Goal: a maximum atomic spin moment of 2.56 μB, within 0.20 μB, among 8 films that contain selenium. Method PBE, program VASP, one crystal per run.

Known values of mean nearest-neighbour distance from previous calculations, per candidate:

| candidate | crystal structure | film | mean nearest-neighbour distance (Å) |
|---|---|---|---|
| KGdSeO(11-20) | R3m | 5.8 Å | 2.47 |
| Ti3SeS2(10-10) | – | 8 Å, Se at the surface | 2.43 |
| LaGd2Se3(001) | – | 9 Å, Gd at the surface | 2.92 |
| FeCo2Se4(001) | C2/m | 5.4 Å | 2.26 |
| Ti3SeO5(110) | – | 10 Å, Se at the surface | 2.00 |
| FeSe(10-10) | NiAs type | 9.9 Å | 2.44 |
| MnCdSe2(11-20) | R3m | 8.6 Å | 2.53 |
| MnFeSe2(11-20) | P-3m1 | 3.8 Å | 2.51 |

Earlier results for films that contain selenium show that a larger mean nearest-neighbour distance mostly goes with a larger maximum atomic spin moment. This guides the choice of candidates here.

Run 1, Ti3SeS2(10-10): maximum atomic spin moment 0.57 μB. To bring the result up, MnCdSe2(11-20) is calculated next, with a larger mean nearest-neighbour distance of 2.53 Å. It gives 4.32 μB. Linear estimate: mean nearest-neighbour distance about 2.48 Å. Closest remaining candidate KGdSeO(11-20) (2.47 Å): 6.77 μB. Against the heuristic: KGdSeO(11-20) is further from the target. Mean nearest-neighbour distance is not all that counts. Continuing. To bring the value down I chose FeSe(10-10), whose mean nearest-neighbour distance of 2.44 Å is smaller. Its result is 2.64 μB. That meets the target of 2.56 μB, so this crystal is the one looked for. Stopped after four runs.